Crystals that contain phosphorus: locating a target density

This entry seeks, among 11 crystals that contain phosphorus, one with a density of 8.768 g/cm³, within 0.200 g/cm³. The density is calculated for one candidate at a time with PBE in GPAW 26.7.0. Below, the candidates appear with their mean atomic mass, which is known in advance.

| candidate | structure | mean atomic mass (u) |
|---|---|---|
| AlInBAs2P | C222_1 | 56 |
| Al2AsP | P3m1 | 40 |
| Na2Re2AsP | P4mm | 87 |
| NaGe3P3 | Pmc2_1 | 48 |
| BaCa2AsP | P4mm | 65 |
| In3SbAsP | Pm | 95 |
| CaRh2P2 | I4/mmm | 62 |
| ScAlP2 | P3m1 | 33 |
| Nb3AsP2 | Imm2 | 69 |
| SnPbBiP | R3m | 141 |
| Ta3NbAs6P2 | Cm | 96 |

The choice is guided by earlier results for crystals that contain phosphorus: those with a higher mean atomic mass mostly have a higher density. The search opens with AlInBAs2P, whose density comes out as 4.418 g/cm³. Since the result falls short of the target, Ta3NbAs6P2 follows, its mean atomic mass being higher at 96 u. The result is 8.906 g/cm³. With this result, the crystal sought has been found, and the search stops after two runs.